Problem: determine the biaxial strain in the (0001) plane that gives WMo2 (CdI2 type) a density of 13.097 g/cm³ ± 0.010 g/cm³. Method: EAM, as run in LAMMPS. Only the settings -1, -0.5, 0, +0.5 and +1 % can be computed.

The search starts at +1 %. The result there is 13.018 g/cm³. The current value is too low, and stretching a crystal usually lowers its density. Accordingly, 0 % is chosen next. It gives 13.164 g/cm³. A linear estimate gives about +0.46 %. The next run uses the nearest available setting, +0.5 %, and yields 13.092 g/cm³. The result lies within the tolerance of the target value, and the search stops after three runs.

The table below lists all runs described above, in the order in which they were made.

```
strain (%)	density (g/cm³)
1	13.018
0	13.164
0.5	13.092
```